The task is to find the pressure that brings the volume per atom of ZnS (wurtzite) to 14.27 Å³, within 0.30 Å³. Each run is a calculation with r2SCAN in the unnamed plane-wave code. Only the settings -2, 0, 10 and 50 GPa are available for the calculations.

We begin at 0 GPa. The result is 19.59 Å³. The value so far is too high. We know that pressure lowers the volume per atom. This tells us which side to search. The next setting is 10 GPa, and it gives 17.68 Å³.

The value moved toward the target without reaching it. So we go further, to 50 GPa. The result is 14.20 Å³. The result agrees with the target 14.27 Å³ within the tolerance. We stop after three runs.